Selecting a crystal by its degree of spin polarisation near the Fermi level from among crystals that contain cadmium

Which of the 11 crystals that contain cadmium reaches a degree of spin polarisation near the Fermi level of 30.38 %, within 3.00 %? The candidates are calculated in turn with PBE, using Quantum ESPRESSO 7.5. The volume per atom of each candidate is known from earlier calculations and is listed in the following table.

```
candidate  structure  volume per atom (Å³)
Mn2CdNi       P4/mmm                 15.13
ZnCd2CuO4         Pm                 14.27
ZnCdFeNi        Pmm2                 14.33
Cd2CoTeO6      Fm-3m                 12.31
CdNiSe2          R3m                 24.01
Ba2CdOsO6      Fm-3m                 14.94
ZnCd2CuO4       P3m1                 14.39
MnCdTe2        P-3m1                 26.85
CdNiS2           R3m                 20.81
CdCoO2        P4/mmm                 11.83
CdCo2O3        I-4m2                 13.19
```

Earlier results for crystals that contain cadmium show that those with a larger volume per atom mostly have a lower degree of spin polarisation near the Fermi level. This guides the choice of the next candidate.

The first candidate is CdCo2O3, and its degree of spin polarisation near the Fermi level comes out as 92.16 %. The value is above the target, which points to a larger volume per atom. Accordingly, CdNiS2 (volume per atom 20.81 Å³) is calculated and gives 36.23 %. Too high. We move to a larger volume per atom and take CdNiSe2, whose volume per atom is 24.01 Å³. The result is 30.82 %. Since this is within the tolerance, this crystal is the one that was looked for.